### Finding the biaxial strain in the (001) plane at which Pd (fcc) reaches the wanted volume per atom

At what biaxial strain in the (001) plane does the volume per atom of Pd (fcc) come to 14.46 Å³, within 0.01 Å³? The runs below, done with PBEsol in the unnamed code, answer this. I should say that runs are possible at -2, -1, 0, +1 and +2 % and at nothing in between.

Starting at 0 %, the result was 14.55 Å³.

Up to now the value is too high. It is known that stretching a crystal usually gives it more volume. Following that, the search moves on to −2 %, where the result is 14.38 Å³.

A linear estimate from the last two runs gives about −1.1 %. The next run was therefore at −1 %, the nearest available setting, with a result of 14.46 Å³.

That meets the target within the tolerance, so there was no need to go further. In all, the search used three runs.